Among 12 crystals of space group Cmmm, one is sought whose formation energy is -2.5971 eV/atom, within 0.1000 eV/atom. Each candidate is calculated in turn, using PBEsol in the unnamed code. For each candidate, the known mean atomic mass is listed below.

```
candidate   mean atomic mass (u)
Na3ScAs2                    44.0
HfTaMo4                    123.9
VW3                        150.6
Sc2InF9                     31.3
VMoGe4                      72.9
SrY                         88.3
TiNb3O8                     37.9
Ti2SnPb3O9                  65.3
Ti3NbN4                     36.6
TaV3O8                      38.5
NbSbTe4                    120.8
NbV3O8                      31.1
```

For crystals of space group Cmmm, a higher mean atomic mass mostly goes with a higher formation energy. The search uses this as a guide. The search begins with Na3ScAs2, which gives -0.4192 eV/atom. This is too high. So the next candidate should have a lower mean atomic mass. It is NbV3O8, with a mean atomic mass of 31.1 u. It gives -2.5105 eV/atom. NbV3O8 meets the target of -2.5971 eV/atom with -2.5105 eV/atom. The search took two runs.